Finding the thickness of a film with (101) faces at which WSi2 (I4/mmm) reaches a target mean nearest-neighbour distance

The question: at which thickness of a film with (101) faces does the mean nearest-neighbour distance of WSi2 (I4/mmm) reach 2.5639 Å, within 0.0010 Å? We answer it with PET-OMat-S calculations in UPET. Runs are possible only at 6, 9, 12 and 14.9 Å.

Starting at 14.9 Å gives 2.5863 Å.
The first run used the setting at one end of the range, and its value came out too high. Only settings on one side remain, so 12 Å is next. It gives 2.5821 Å.
Not far enough yet. The next run goes on to 9 Å. It gives 2.5742 Å.
That moved toward the target but did not reach it. We continue to 6 Å, which gives 2.5638 Å.
The result lies within the tolerance, so the search is over.

Table of runs, in the order made:

| thickness (Å) | mean nearest-neighbour distance (Å) |
|---|---|
| 14.9 | 2.5863 |
| 12 | 2.5821 |
| 9 | 2.5742 |
| 6 | 2.5638 |